Selecting a crystal with a target energy of the first bright exciton from crystals of two elements

The aim is to identify, among 9 crystals of two elements, one with an energy of the first bright exciton of 10.11 eV within 0.30 eV, and to this end the candidates are calculated one at a time with G0W0+BSE in VASP. Before these calculations were carried out, the crystal structures had been relaxed with a different method, HSE06+D3. Each candidate's mean atomic mass is available beforehand and is given in the following table.

```json
[
  {"candidate": "HgCl", "structure": "I4/mmm", "mean atomic mass (u)": 118.0},
  {"candidate": "GeBr3", "structure": "R-3", "mean atomic mass (u)": 78.1},
  {"candidate": "CF4", "structure": "C2/c", "mean atomic mass (u)": 17.6},
  {"candidate": "SO2", "structure": "Aea2", "mean atomic mass (u)": 21.4},
  {"candidate": "GeI3", "structure": "R-3", "mean atomic mass (u)": 113.3},
  {"candidate": "SF6", "structure": "Im-3m", "mean atomic mass (u)": 20.9},
  {"candidate": "GeCl3", "structure": "R-3", "mean atomic mass (u)": 44.7},
  {"candidate": "AsCl3", "structure": "R-3", "mean atomic mass (u)": 45.3},
  {"candidate": "CS2", "structure": "rutile", "mean atomic mass (u)": 25.4}
]
```

Previous results for crystals of two elements suggest an opposing trend: where the mean atomic mass is higher, the energy of the first bright exciton is mostly lower, and the search draws on this.

For the first candidate, SO2, the result is 3.53 eV. Because the value is below the target, CF4 is tried next, since its mean atomic mass of 17.6 u is lower. It returns 12.02 eV. With the value too high, the next choice is SF6, which has a higher mean atomic mass of 20.9 u and gives 10.32 eV. This crystal is therefore the one that was sought, and the search ends here.